**Matching a wanted ionisation energy within sheets that contain selenium**

We search 8 sheets that contain selenium for an ionisation energy of 5.89 eV, within 0.03 eV, calculating one candidate at a time with PBEsol+D3(BJ) in VASP. Each crystal structure had been relaxed with PBE+D3(BJ) beforehand.

The table lists the band gap of every candidate, taken from earlier calculations.

```
candidate            form  band gap (eV)
GeAsSe           3 layers            1.5
Sb2TeSeS         3 layers            0.5
GaSe         single layer            2.0
As4Se3S3     single layer            0.8
SnSeS        single layer            0.9
InSe         single layer            1.6
In2SeS           2 layers            1.2
Bi3SbTe3Se3  single layer            0.5
```

Previous work on sheets that contain selenium shows that their band gaps and ionisation energies mostly increase together, which guides the selection.

For In2SeS, calculated first, the result is 5.81 eV.

This is too low, so a crystal with a larger band gap is next: GeAsSe, with 1.5 eV. It gives 5.55 eV.

The result for GeAsSe moved away from the target, against the rule of thumb. So the band gap is not all that counts, and the search continues. To raise the result, we choose GaSe, whose band gap of 2.0 eV is larger. The calculation gives 5.88 eV.

Its value matches the target of 5.89 eV within the tolerance, so this is the crystal the search looked for.